Calculations with LDA (CP2K 2026.2) are used to find the biaxial strain in the (001) plane that brings the band gap of GaInO3 (C2/m) to 1.39 eV, within 0.02 eV. Geometries were taken from a preceding PBEsol relaxation. Calculations are available only at the following settings: -1.6, -0.8, 0, +0.8 and +1.6 %.

The search starts at 0 %, giving 1.49 eV. Too high. To determine the trend, a second run is made at −0.8 %, yielding 1.59 eV. From a straight line through the last two runs, the target lies at about +0.80 %. The run at +0.8 %, the closest available setting, gives 1.38 eV. With this result inside the tolerance, the search concludes after three runs.